For AlAs (zinc blende), the strain along [110] under uniaxial stress giving a mean nearest-neighbour distance of 2.437 Å, with a tolerance of 0.001 Å, was searched for. The calculations were carried out at the PBEsol level using the unnamed plane-wave code. For this search, computations are limited to the settings -3, -1.5, 0, +1.5 and +3 %.

At 0 %, a value of 2.457 Å was obtained in the first run.

A value that is too high has been obtained up to this point. Since stretching a crystal usually moves its atoms apart, the setting -1.5 % is selected next, and the result is 2.447 Å.

According to a straight line through the last two runs, the target lies at about -3.0 %. The closest setting available, -3 %, gave 2.437 Å.

The value of 2.437 Å at -3 % satisfies the target. The search was ended after three runs.